Which of 11 crystals that contain iodine has a formation energy of -1.61 eV/atom, within 0.08 eV/atom? To answer this, we calculated the formation energy of the candidates one at a time, with r2SCAN+D4 in VASP.

The mean nearest-neighbour distance of each candidate is known from earlier calculations and is listed in the table below.

```
candidate,mean nearest-neighbour distance (Å)
NaI (rock salt),3.203
NaI (P6_3/mmc),3.108
Cs2IBr (P4/mmm),3.817
Ag2ICl (P4mm),2.718
NaI (I4_1/amd),3.097
Cu2ICl (P4mm),2.459
TeI2 (rutile),2.987
RbCaIBr2 (Pmma),3.041
Au2ICl (P4mm),2.819
NaInI4 (P3m1),3.095
K4ICl3 (Pm-3m),3.262
```

Within crystals that contain iodine, earlier results show the mean nearest-neighbour distance and the formation energy moving in opposite directions for the most part, with a larger mean nearest-neighbour distance mostly meaning a lower formation energy, and this informed the order of the search.

The search opened with NaInI4, which gave -0.89 eV/atom.

This is too high, so we turned next to a crystal with a larger mean nearest-neighbour distance, namely NaI (rock salt), whose mean nearest-neighbour distance is 3.203 Å. It gave -1.66 eV/atom.

With this result the sought crystal had been found, and no further candidates were examined.